### Selecting a crystal from films that contain bismuth by its band gap

The aim is to find which of 10 films that contain bismuth has a band gap of 1.658 eV, within 0.070 eV. The band gap is calculated for one candidate at a time, with PBEsol in GPAW 26.7.0.

For each candidate, the mean nearest-neighbour distance is available from earlier calculations. The table that follows gives these values.

```
candidate       crystal structure    film  mean nearest-neighbour distance (Å)
Bi2TeO2(101)               I4/mmm   3.8 Å                                2.305
KZnBi(100)                 P4/nmm   9.4 Å                                2.973
TaBiO4(110)              I4_1/amd  10.5 Å                                1.922
NbBiTe4(100)               Pmn2_1   5.7 Å                                2.737
AgBi2S3Br(010)             P2_1/m  10.0 Å                                2.575
CaBi2(001)                   Cmcm   9.0 Å                                3.114
Ni2BiAs(11-20)              P-6m2   5.7 Å                                2.422
BiAs(100)                    C2/m   7.2 Å                                2.701
Bi2SO2(100)                I4/mmm   3.8 Å                                2.246
GaBi(110)             zinc blende   4.5 Å                                2.705
```

The choice of candidates rests on earlier results for films that contain bismuth. In these, the band gap is mostly smaller where the mean nearest-neighbour distance is larger. The first candidate, KZnBi(100), gives 0.000 eV. Since the result is too low, Ni2BiAs(11-20) is chosen next for its smaller mean nearest-neighbour distance of 2.422 Å. It yields 0.000 eV. Being below the target, this calls for a candidate with a smaller mean nearest-neighbour distance. Bi2SO2(100), at 2.246 Å, gives 1.628 eV. The result meets the target of 1.658 eV within the tolerance. This crystal is the one sought, and the search ends after three runs.